# Picking a crystal by electron affinity among films that contain carbon

Here's a search through 8 films that contain carbon for an electron affinity of 1.671 eV (tolerance 0.100 eV). Each electron affinity is a PBE calculation in GPAW, done one candidate at a time. From earlier calculations we already know the band gap of every candidate:

```
candidate        crystal structure    film  band gap (eV)
BaCO3(11-20)                   R3m   8.1 Å          3.777
Si3GeC2(100)                  Imm2   6.5 Å          0.366
Na2PtC2(11-20)               P-3m1   9.1 Å          0.182
SiGe2C(11-20)                 P3m1   7.2 Å          0.207
PbCO3(001)                    Pnma  17.1 Å          3.239
BaMgC2O6(11-20)               R-3m   5.1 Å          3.937
Si3Ge4C(11-20)                P3m1   7.6 Å          0.314
KCaCO3F(11-20)               P-6m2   5.2 Å          3.839
```

The earlier results for films that contain carbon point to a trend: a larger band gap mostly goes along with a smaller electron affinity. That's what guides the choice here.

1. The first candidate is Na2PtC2(11-20), and its electron affinity comes out at 3.269 eV.
2. That's too high, so next is a crystal with a larger band gap: PbCO3(001), at 3.239 eV. It gives 2.672 eV.
3. Since the result is above the target, I picked a crystal with a larger band gap, KCaCO3F(11-20) with 3.839 eV, and got 1.723 eV.

This one meets the target of 1.671 eV, so the search ends here after three runs.